The aim is to find the biaxial strain in the (0001) plane at which Se (P3_121) has a volume per atom of 25.5 Å³ (tolerance 0.1 Å³). Calculations were run with PBE+D3(BJ) in VASP. The available settings are limited to -3, -1.5, 0, +1.5 and +3 %.

A first calculation at 0 % returns 24.4 Å³. It is known that stretching a crystal usually gives it more volume. As the value at this point was too low, +3 % was chosen next and returned 25.5 Å³. The value is accepted, being within the tolerance, and the search ends.